Which of 11 crystals that contain platinum has a maximum atomic spin moment of 0.68 μB within 0.10 μB? The maximum atomic spin moment is calculated with PBE in FLEUR MaX-R8.1, one candidate at a time.

Earlier calculations give the following values of density of states near the Fermi level for the candidates.

| candidate | DOS within 0.2 eV of the Fermi level (states/eV per atom) |
|---|---|
| Fe5Pt3 (Im-3m) | 1.313 |
| MnAlPt2 (Heusler) | 0.496 |
| NiPt (I4_1/amd) | 1.447 |
| Fe2Co3Pt3 (P-4m2) | 0.812 |
| MnPt (CsCl type) | 0.555 |
| FeNi2Pt (P-3m1) | 1.171 |
| Ni5Pt (Pmmm) | 1.629 |
| MnNi2Pt (Pmmm) | 1.233 |
| CoCuPt (I4mm) | 0.922 |
| AlCoAgPt (P4mm) | 0.899 |
| Al2Co5Pt (R-3m) | 1.014 |

Among crystals that contain platinum, a higher density of states near the Fermi level has mostly gone with a smaller maximum atomic spin moment in earlier results. The choice is guided by this.

For the first candidate, Al2Co5Pt, the maximum atomic spin moment is 1.91 μB. The value exceeds the target, so Fe5Pt3, with a higher density of states near the Fermi level of 1.313 states/eV per atom, comes next and gives 2.95 μB. Fe5Pt3 moved away from the target despite the rule of thumb, showing that the density of states near the Fermi level does not decide alone. The search continues. A higher density of states near the Fermi level should lower the result, so Ni5Pt (1.629 states/eV per atom) is calculated next, giving 0.72 μB. This result is within tolerance of the target, so this is the crystal sought.